Rb2SeI3Cl3 (R3m): adjusting pressure to reach a chosen volume per atom

We look for the pressure that gives Rb2SeI3Cl3 (R3m) a volume per atom of 28.8 Å³, to within 0.4 Å³, using PBEsol in GPAW. The setup allows runs at 0, 2, 4 and 6 GPa and at no other settings.

The run at 0 GPa gives 34.8 Å³. The current value is too high. Because pressure lowers the volume per atom, the search continues with 2 GPa and gets 30.9 Å³. Drawing a straight line through the last two points puts the target near 3.1 GPa. At 4 GPa, the nearest option, we obtain 28.9 Å³. The value is close enough to 28.8 Å³, so the search closes after three runs.